**Finding the biaxial strain in the (0001) plane at which Se (P3_121) reaches a given volume per atom**

The task is to find the biaxial strain in the (0001) plane at which Se (P3_121) has a volume per atom of 27.9 Å³, within 0.1 Å³. For this, calculations are made with r2SCAN+D3(BJ) in GPAW 26.7.0. For this question, the settings at which runs can be carried out are 0, +1, +2 and +3 %, and no others.

First, the calculation is run at +2 %, giving 27.4 Å³.

The result obtained so far is too low. This can be corrected by using the fact that stretching a crystal usually gives it more volume. On that basis +3 % is chosen, giving 27.9 Å³.

The required accuracy has been reached, and the search is finished with two runs.